Locating the strain along [010] under uniaxial stress that sets the density of Zr2Hf3N5 (R-3m)

We searched for the strain along [010] under uniaxial stress at which the density of Zr2Hf3N5 (R-3m) equals 11.043 g/cm³ to within 0.010 g/cm³. All runs used PET-OMat-S as implemented in UPET 0.3.1. Calculations are available only at -3, -1.5, 0, +1.5 and +3 %.

At -3 %, the first calculation gave 11.190 g/cm³. So far the result is too high. It is known that stretching a crystal usually lowers its density. The search therefore moves to -1.5 %. There the value is 11.114 g/cm³. Drawing a straight line through the last two results gives about -0.1 % for the target. The closest setting available, 0 %, gave 11.046 g/cm³. This lies within the tolerance of the target value. No further runs are needed.